Our task is to find the shear strain between [1-100] and [0001] for which the mean nearest-neighbour distance of Rb2Sn2O3 (R-3m) comes to 2.358 Å, allowing a deviation of 0.001 Å. The calculations are done with SevenNet-l3i5+D3(BJ) in SevenNet 0.13.0. Keep in mind that the search is limited to the settings 0, +1.2, +2.4 and +3.6 %, because runs can only be carried out at these.

Our first calculation is at +3.6 %. The result is 2.350 Å. With the starting setting at one extreme and its result too low, the remaining options all lay in one direction. Following that direction, +1.2 % was run next and gave 2.355 Å. A straight line through the last two runs reaches the target at about -0.2 %. The nearest available setting is 0 %, which gives 2.358 Å. This result meets the target within the tolerance, so we stopped the search at this point.